# Finding the pressure that gives SiO2 (P3_221) a wanted lattice parameter c

We want to find the pressure at which SiO2 (P3_221) attains a lattice parameter c of 5.2114 Å, to within 0.0100 Å. This is done with a series of calculations using PBEsol in VASP. A run is possible at each of 0, 4, 8 and 12 GPa, and these are the only settings we can use.

The first run, at 0 GPa, gives 5.4526 Å. The result up to this point is too high. It is known that pressure usually shortens the lattice parameters, so the setting has to be shifted accordingly, and with 8 GPa the calculation gives 5.2508 Å.

Moving further in the same direction, to 12 GPa, follows from the last step having come up short. The result there is 5.2068 Å. This meets the target of 5.2114 Å within the tolerance, and so the search is finished. The runs, interpolated, put the setting for exactly 5.2114 Å at approximately 11.58 GPa.

The following table brings together all of these runs and keeps them in the order in which they were made.

```json
[
  {"pressure (GPa)": 0, "c (Å)": 5.4526},
  {"pressure (GPa)": 8, "c (Å)": 5.2508},
  {"pressure (GPa)": 12, "c (Å)": 5.2068}
]
```